The aim of this search is to find which of 10 crystals that contain oxygen has an effective hole mass of 1.469 mₑ, within 0.090 mₑ. The effective hole mass is calculated with vdW-DF-C09 in SIESTA for one candidate at a time. Before these calculations, the structures were relaxed with a different method, PBE. Earlier calculations give the band gap for each candidate, as shown in the following table.

```
candidate	band gap (eV)
AlGaIn2O6 (P-6m2)	1.472
NbBiO4 (P-4m2)	0.437
AlGaO3 (Cm)	2.859
MgZn2O3 (P3m1)	1.299
LaLu2YO6 (R32)	3.385
NaLiNb2O6 (R3)	3.119
Si3SnO8 (R3m)	2.956
La2LuAlO6 (Pm)	3.606
TiO2 (Pbca)	2.314
CsLiNb2O6 (R3m)	2.848
```

For crystals that contain oxygen, it is known from earlier results that the band gap and the effective hole mass mostly rise together: those with a larger band gap tend to have a larger effective hole mass. This served as a guide in choosing. For AlGaO3, the first candidate, the effective hole mass is 4.044 mₑ. As this is above the target, the next candidate is NbBiO4, whose band gap of 0.437 eV is smaller. Its calculation yields 0.659 mₑ. A straight line through the last two results puts the target at a band gap of about 1.017 eV. Of the remaining candidates, MgZn2O3 comes nearest, with 1.299 eV, and it gives 0.814 mₑ. As this is below the target, the next candidate is TiO2, whose band gap of 2.314 eV is larger. Its calculation yields 1.479 mₑ. The search is complete with TiO2, which reaches 1.479 mₑ and so meets the target of 1.469 mₑ after four runs.